## Screening of films with (001) faces for a specified ionisation energy

We sought to identify which of 10 films with (001) faces has an ionisation energy of 8.115 eV, to within 0.100 eV, by calculating the ionisation energy of one candidate at a time with HSE06@PBE in GPAW 26.7.0. Structural relaxation had been performed separately, using PBE, before the properties were calculated.

For reference, the previously calculated band gap of each candidate is given in the table.

| candidate | crystal structure | film | band gap (eV) |
|---|---|---|---|
| SnS2(001) | Fd-3m | 10.5 Å | 1.7 |
| Mg2ZnO3(001) | Immm | 4.5 Å | 2.0 |
| Si2Ge(001) | C2/m | 22.5 Å, H-capped | 1.2 |
| MgH2(001) | rutile | 9.0 Å | 4.5 |
| BaI2(001) | Pnma | 21.7 Å | 4.4 |
| KSbS2(001) | C2/c | 5.9 Å | 2.2 |
| ZnSb(001) | Pbca | 12.3 Å | 0.7 |
| BaWO4(001) | I4_1/a | 9.7 Å | 6.3 |
| AlGaS3(001) | C2/m | 6.9 Å | 2.9 |
| GeSnO4(001) | P2_1/c | 5.0 Å | 2.3 |

For films with (001) faces, previous calculations indicate that those with a larger band gap mostly also have a higher ionisation energy, and the next candidate was chosen on this basis.

The initial candidate was MgH2(001), whose ionisation energy came out at 6.233 eV.

To raise the value, a candidate with a larger band gap was selected. BaWO4(001), with 6.3 eV, gave 8.161 eV.

As the value lies within the tolerance, this is the crystal sought, found after two runs.